Among 14 crystals that contain aluminium, the one with a minimum optical phonon frequency of 114.8 cm⁻¹, within 4.0 cm⁻¹, was sought. The minimum optical phonon frequency was calculated for one candidate at a time with HSE06 in the unnamed plane-wave code. Values of the volume per atom, obtained in earlier calculations, are available for all candidates and are listed below.

```
candidate           volume per atom (Å³)
NaZn2AlTe4 (I-42m)                31.509
Al3Pd2 (P-3m1)                    15.879
Al2NiPt (Heusler)                 13.155
AlCu2W (P4/mmm)                   13.200
Y3AlO (Pm-3m)                     20.937
LaAlGa (P-6m2)                    24.646
AlCuSe2 (I-42d)                   21.933
Al2TeSeS (Cc)                     27.347
Mg2AlCuSe4 (I-42m)                24.138
Al3Cu2Ru (P4/mmm)                 13.245
Al2PtIr (Heusler)                 13.886
Al5Cu (C2/m)                      15.525
Al2Pd (P-62m)                     15.061
Al4GaCo5 (P4/mmm)                 11.159
```

In the search, use was made of the tendency, seen in earlier results for crystals that contain aluminium, of a larger volume per atom to go mostly with a lower minimum optical phonon frequency.

The calculation for Mg2AlCuSe4, taken first, gave 66.9 cm⁻¹. As the value fell short of the target, Al5Cu, whose volume per atom is smaller at 15.525 Å³, was calculated next and gave 103.1 cm⁻¹. A straight line through the last two results indicates a volume per atom near 12.741 Å³. Among those left, Al2NiPt (13.155 Å³) is nearest and gave 116.4 cm⁻¹. This crystal is thus the one that was looked for, and no further candidates were calculated.